# A search over the pressure for the lattice parameter a of GaS (R-3m)

At which pressure does the lattice parameter a of GaS (R-3m) come to 3.515 Å, within 0.004 Å? This is determined here with HSE06+D3 calculations carried out in VASP 6.6.1. It should be kept in mind that the runs are restricted to the settings 0, 1, 2 and 4 GPa.

The initial run is made at 0 GPa and gives 3.592 Å. So far the value is too high. Since pressure usually shortens the lattice parameters, the next setting should lie on the side that corrects this, and 2 GPa was chosen. It gave 3.552 Å. A straight line through the last two results reaches the target at about 3.8 GPa. The nearest available setting is 4 GPa, which gives 3.516 Å. With this result the target of 3.515 Å is met within the tolerance, and the search ends.